Which of the 16 crystals of space group R-3m has an isotopically pure lattice thermal conductivity at 300 K of 49.0 W/(m K), within 1.0 W/(m K)? To answer this, candidates were calculated one after another with PET-MAD-S 1.6 in UPET.

For reference, the previously calculated transverse speed of sound of each candidate is given in the table.

```json
[
  {"candidate": "Al4GaN5", "transverse speed of sound (km/s)": 6.24},
  {"candidate": "SiGe5N8", "transverse speed of sound (km/s)": 5.39},
  {"candidate": "ScAl2InN4", "transverse speed of sound (km/s)": 5.22},
  {"candidate": "Zr3Ge3N8", "transverse speed of sound (km/s)": 3.62},
  {"candidate": "Ge3Sn3N8", "transverse speed of sound (km/s)": 4.11},
  {"candidate": "K4ZnAs2", "transverse speed of sound (km/s)": 1.94},
  {"candidate": "Ge5SnN8", "transverse speed of sound (km/s)": 4.79},
  {"candidate": "Ba2AuClO2", "transverse speed of sound (km/s)": 1.52},
  {"candidate": "Sc3GaN4", "transverse speed of sound (km/s)": 5.11},
  {"candidate": "InCuO2", "transverse speed of sound (km/s)": 2.39},
  {"candidate": "CuScO2", "transverse speed of sound (km/s)": 3.35},
  {"candidate": "Sr2AsBr", "transverse speed of sound (km/s)": 2.18},
  {"candidate": "ZnGeN2", "transverse speed of sound (km/s)": 3.76},
  {"candidate": "Sc4GaN5", "transverse speed of sound (km/s)": 5.30},
  {"candidate": "Y2ScInN4", "transverse speed of sound (km/s)": 4.13},
  {"candidate": "Sr2PBr", "transverse speed of sound (km/s)": 2.32}
]
```

Earlier data for crystals of space group R-3m suggest that the transverse speed of sound and the isotopically pure lattice thermal conductivity at 300 K vary together: where the transverse speed of sound is higher, the isotopically pure lattice thermal conductivity at 300 K is mostly higher as well. The choice of candidates followed this pattern.

For the first candidate, CuScO2, the calculation gave 27.4 W/(m K).

Since the value was too low, SiGe5N8 was calculated next, its transverse speed of sound of 5.39 km/s being higher. The result was 49.1 W/(m K).

As the value lies within the tolerance, this is the crystal sought, found after two runs.